The goal is a mean nearest-neighbour distance of 3.0912 Å for CsSnBrCl2 (P4/mmm), within 0.0030 Å. We vary the biaxial strain in the (001) plane and calculate with r2SCAN in VASP. Calculations are available only at 0, +1, +2 and +3 %.

At 0 %, the result is 3.0443 Å. Because stretching a crystal usually moves its atoms apart, a result that is too low points to +2 %. That setting gives 3.0898 Å. The tolerance is met, and the search ends here.